The aim here is to find the thickness of a film with (11-20) faces at which the electron affinity of ZnCdO2 (R3m) reaches 4.95 eV, within 0.02 eV. This is done with calculations using PBEsol in GPAW. Only a fixed set of settings is available for the runs, namely 5, 6.7, 8.4 and 10.1 Å.

Starting at 10.1 Å, the calculated value is 5.06 eV. Since the first result was too high and it came from the setting at the very end of the range, the search had to move in the only direction left. This led to 8.4 Å, which gave 4.96 eV. Since this lies within the tolerance, no further runs are needed.